The band gap of WMoTe2S2 (single layer) is to be brought to 0.974 eV (tolerance 0.020 eV) by varying the biaxial strain in its plane. Each run uses r2SCAN in VASP. Runs can be set up at 0, +1, +2 and +3 %. Intermediate settings are not possible.

Run 1, at 0 %, gives 1.358 eV. The starting setting was the end of the available range, and its value was too high. The search can move in one direction only. Next: +2 %, giving 1.141 eV. A linear estimate gives about +3.5 %. Run at +3 %, nearest possible: 0.975 eV. That meets the target 0.974 eV within tolerance. Search stopped after three runs.